**Finding the strain along [0001] under uniaxial stress that gives ScTlSe2 (R-3m) a chosen volume per atom**

The question for ScTlSe2 (R-3m) is at which strain along [0001] under uniaxial stress its volume per atom reaches 26.59 Å³, within 0.02 Å³. We answer it with PET-OMat-S calculations in UPET. Runs exist for -3.6, -2.4, -1.2 and 0 % and for no other settings, so the question has to be answered on this grid.

The first run, at −1.2 %, gives 26.44 Å³. As stretching a crystal usually gives it more volume, and the present value is too low, the search moves towards 0 %. With this setting we obtain 26.58 Å³. With this value inside the tolerance, the search is complete after two runs.